Target: a volume per atom of 23.27 Å³ for In2Au (antifluorite), within 0.02 Å³, to be reached by adjusting the strain along [110] under uniaxial stress. Runs use PBEsol in Quantum ESPRESSO. Possible settings: -2, -1, 0, +1 and +2 % only.

The first run, at 0 %, gives 23.12 Å³. Stretching a crystal usually gives it more volume. With the current value too low, that points to +1 %, which gives 23.21 Å³. The last two runs give a linear estimate of about +1.7 %. Nearest available: +2 %, with 23.31 Å³. Search ends without a match. 23.27 Å³ lies between the results of the neighbours +1 % and +2 %, yet both miss the tolerance. +2 % comes closest at 23.31 Å³, and linear interpolation puts the target near +1.6 %.